### The density of ThCoSn (P-62m) as a function of share of Sn replaced by Pb

The question addressed is which share of Sn replaced by Pb brings the density of ThCoSn (P-62m) to 11.3 g/cm³, within 0.1 g/cm³. Answers are obtained from r2SCAN calculations carried out in VASP 6.6.1. Within this study, a crystal can be evaluated at 0, 33.3, 66.7 and 100 % only.

The search begins at 0 %, where the result is 10.8 g/cm³. The first run used the extreme setting, and the value it gave is too low. Only settings on one side of the range remain, so 66.7 % is tried next. It gives 12.0 g/cm³. Drawing a straight line through the two most recent points, one expects the target at roughly 28 %. The run at 33.3 %, the nearest available setting, gives 11.4 g/cm³. The target of 11.3 g/cm³ is thereby met within the tolerance, and the search stops here.